The question here is at which biaxial strain in the (010) plane the Fermi velocity of TiTaWMo (Cmm2) reaches 4.07 ×10⁵ m/s, within 0.01 ×10⁵ m/s. Calculations with LDA in VASP 6.6.1 answer it. Keep in mind that we can only run the calculations at -1.6, -0.8, 0, +0.8 and +1.6 %, so the answer has to be one of those settings.

The first run, at 0 %, gives 4.14 ×10⁵ m/s. That is too high, and one run alone does not tell which way to go, so the second run is at -0.8 %. It gives 4.20 ×10⁵ m/s.

The last two points, joined by a straight line, hit the target at about +0.93 %. The nearest setting to that is +0.8 %, which comes out at 4.07 ×10⁵ m/s. At +0.8 % the result is 4.07 ×10⁵ m/s, which is within range of 4.07 ×10⁵ m/s. So the search ends here, after three runs.